# Searching crystals of two elements for a wanted band gap

The task is to find, among 12 crystals of two elements, a crystal whose band gap is 3.6 eV within 0.4 eV. The calculations use G0W0@PBE in VASP 6.6.1. They are done one candidate at a time. Before these calculations, all structures had been relaxed with r2SCAN.

We already know the mean atomic mass of every candidate. It is listed below:

```json
[
  {"candidate": "BaS", "structure": "rock salt", "mean atomic mass (u)": 84.7},
  {"candidate": "Si3Ge", "structure": "P3m1", "mean atomic mass (u)": 39.2},
  {"candidate": "BaPb3", "structure": "Cu3Au type", "mean atomic mass (u)": 189.7},
  {"candidate": "SnTe", "structure": "P6_3/mmc", "mean atomic mass (u)": 123.2},
  {"candidate": "ZnSe", "structure": "wurtzite", "mean atomic mass (u)": 72.2},
  {"candidate": "Si3P4", "structure": "P-43m", "mean atomic mass (u)": 29.7},
  {"candidate": "BaO2", "structure": "I4/mmm", "mean atomic mass (u)": 56.4},
  {"candidate": "VMo", "structure": "CsCl type", "mean atomic mass (u)": 73.4},
  {"candidate": "CaF2", "structure": "Pnma", "mean atomic mass (u)": 26.0},
  {"candidate": "LiF", "structure": "zinc blende", "mean atomic mass (u)": 13.0},
  {"candidate": "SnO2", "structure": "Pbcn", "mean atomic mass (u)": 50.2},
  {"candidate": "SbF3", "structure": "Fm-3m", "mean atomic mass (u)": 44.7}
]
```

Earlier results for crystals of two elements show a trend. Those with a higher mean atomic mass mostly have a smaller band gap. We use this to guide the choice. We start with ZnSe. The result is 2.3 eV. We are below the target. We pick a crystal with a lower mean atomic mass. That is BaO2, with 56.4 u, and it gives 3.9 eV. That crystal meets the target of 3.6 eV. The search ends after two runs.